Calculations with PBE in Quantum ESPRESSO 7.5 are used to find the biaxial strain in the (001) plane at which the minimum direct gap of C (diamond) comes to 5.52 eV, within 0.01 eV. Calculations can be carried out only at the following settings: -3, -2, -1 and 0 %.

A first run was made at -2 %, giving 5.45 eV. As the value is too low and the direction could not yet be judged, a second run was carried out at -3 %. A value of 5.38 eV was obtained.

Drawing a straight line through the last two results gives about -1.0 % for the target. At -1 %, the nearest setting available, 5.52 eV was found. The value is accepted, since it falls within the tolerance of the target. The search ends after three runs.